# Tuning the density of Co2SiGe (P2_1) through the biaxial strain in the (001) plane

Here the task is to find which biaxial strain in the (001) plane gives Co2SiGe (P2_1) a density of 8.078 g/cm³, within 0.010 g/cm³, and PBEsol calculations in VASP do the work. We're limited here, because the only settings available for a run are 0, +1, +2 and +3 %.

Beginning at +2 %, the result is 7.894 g/cm³. What we have so far is too low. Physics helps here: stretching a crystal usually lowers its density. Following that, the next setting is 0 %, and it gives 8.079 g/cm³. That is within the tolerance of the target, so the search stops here. Exactly 8.078 g/cm³ would come at about +0.01 %, interpolating between the runs.